## Finding the pressure that gives HfPbSO2 (P4/mmm) its target density

The question for HfPbSO2 (P4/mmm) is at which pressure its density reaches 8.6 g/cm³, within 0.1 g/cm³. We are answering it with PBE calculations in Quantum ESPRESSO 7.5. Only 0, 3, 6, 9 and 12 GPa are open to us as settings for the runs.

We started at 0 GPa and got 8.4 g/cm³.

So far the result is too low. Since pressure raises the density, we moved to 6 GPa next, and that gave 8.9 g/cm³.

Drawing a straight line through the last two results puts the target near 2.4 GPa. We ran the closest available setting, 3 GPa, and got 8.7 g/cm³.

With that inside the tolerance, we can stop. The search used three runs altogether.